### Which of the crystals of space group Pm-3m that contain nitrogen meets a target density

We look for the crystal among 9 crystals of space group Pm-3m that contain nitrogen whose density is 7.409 g/cm³, within 0.300 g/cm³, and calculate the density of one candidate at a time with SevenNet-0 in SevenNet 0.13.0.

The following table gives the known mean atomic mass of all candidates.

| candidate | mean atomic mass (u) |
|---|---|
| Mg3CdN | 40 |
| Hf4C3N | 96 |
| Cr4C3N | 32 |
| Zr4C3N | 52 |
| Cr3GaN | 48 |
| Hf3TiN4 | 80 |
| Ti4C3N | 30 |
| Mn3GaN | 50 |
| Zr3InN4 | 56 |

Among crystals of space group Pm-3m that contain nitrogen, a higher mean atomic mass mostly goes with a higher density, as earlier results show. The search uses this to pick candidates.

For the first candidate, Zr4C3N, the calculation gives 6.647 g/cm³. The result falls short of the target. We turn to a crystal with a higher mean atomic mass, Hf3TiN4 with 80 u, and obtain 11.763 g/cm³. From the last two results, a linear estimate places the target at a mean atomic mass of about 56 u. We choose Zr3InN4, whose mean atomic mass of 56 u is nearest, and obtain 7.444 g/cm³. This meets the target of 7.409 g/cm³, so this crystal is the one sought.